At which biaxial strain in the (001) plane does the volume per atom of GaAs (zinc blende) come to 25.2 Å³, within 0.1 Å³? This question is addressed by LAK calculations performed with VASP. The search is restricted to the discrete settings 0, +1.5, +3 and +4.5 %.

The first calculation, at 0 %, gives 23.9 Å³. The present value is too low. Because stretching a crystal usually gives it more volume, the appropriate next setting is +1.5 %, and this yields 24.3 Å³. A linear estimate based on the last two runs places the target near +4.9 %. The closest setting available is +4.5 %, which yields 25.1 Å³. As this matches 25.2 Å³ within the tolerance, the procedure is complete after three runs.